Among 15 crystals of space group Imm2, we look for a minimum direct gap of 0.413 eV, within 0.040 eV. One candidate at a time, WC calculations in FLEUR give the minimum direct gap. We take the structures from an earlier relaxation with PBEsol.

Below, each candidate comes with its known mean atomic mass.

<table>
<tr><th>candidate</th><th>mean atomic mass (u)</th></tr>
<tr><td>YScInN3</td><td>48.5</td></tr>
<tr><td>AlIn2N3</td><td>49.8</td></tr>
<tr><td>Ga2InP3</td><td>57.9</td></tr>
<tr><td>Si5Ge</td><td>35.5</td></tr>
<tr><td>AlGaInSb3</td><td>96.1</td></tr>
<tr><td>YSc2In2N5</td><td>47.8</td></tr>
<tr><td>AlGa2As3</td><td>65.2</td></tr>
<tr><td>Al2GaSbP2</td><td>51.2</td></tr>
<tr><td>Al3Sb2As</td><td>66.6</td></tr>
<tr><td>ScGaInN3</td><td>45.3</td></tr>
<tr><td>Al3As2P</td><td>43.6</td></tr>
<tr><td>AlGaInAs3</td><td>72.7</td></tr>
<tr><td>MgZn3O4</td><td>35.6</td></tr>
<tr><td>AlGa2Sb3</td><td>88.6</td></tr>
<tr><td>TaNbN2</td><td>75.5</td></tr>
</table>

Earlier results for crystals of space group Imm2 suggest a rule of thumb. If the mean atomic mass is higher, the minimum direct gap is mostly smaller, and this steers the search.

First comes Al3Sb2As, with a result of 1.060 eV. Too high, so we pick AlGaInSb3, with a higher mean atomic mass of 96.1 u, and get 0.151 eV. A straight line through the last two results puts the target at a mean atomic mass of about 87.6 u. Of the crystals left, AlGa2Sb3 comes nearest, with 88.6 u. It gives 0.398 eV. The search therefore ends with this crystal as the one we are looking for.